Strain along [0001] under uniaxial stress and the uniaxial stress of Zr3TaAl2C2 (P3m1)

We seek the strain along [0001] under uniaxial stress for which the calculated uniaxial stress of Zr3TaAl2C2 (P3m1) equals 1.43 GPa within 0.30 GPa. All runs use PBE in VASP 6.6.1. Calculations are available only at the following settings: -1.5, -0.75, +0.75 and +1.5 %.

Starting at -1.5 %, the calculation gives -2.92 GPa. The current value is too low, and more stretching needs more tensile stress. Accordingly, -0.75 % is chosen next. It gives -1.44 GPa. A straight line through the last two points puts the target near +0.70 %. We run at +0.75 %, the nearest available setting, and obtain 1.42 GPa. This meets the target: at +0.75 %, the value is 1.42 GPa. The search took three runs.